Finding the share of K replaced by Rb that gives K4ZnP2 (R-3m) a chosen lattice parameter a

The aim is to find the share of K replaced by Rb giving K4ZnP2 (R-3m) a lattice parameter a of 5.88 Å, accurate to 0.01 Å. Each run is a PET-MAD-S 1.6 calculation in UPET. We can run calculations at 0, 25, 50, 75 and 100 % and at no other settings.

At 25 %, the first value obtained is 5.66 Å. That is too low, and a single run does not show which way to go, so a second run is made at 0 %. It gives 5.62 Å.

Wrong direction, then: the next run is on the other side, at 50 %, and gives 5.75 Å. A straight line through the last two runs reaches the target at about 100 %. The nearest available setting is 100 %, which gives 5.88 Å. This meets the target of 5.88 Å within the tolerance, so no further runs are needed.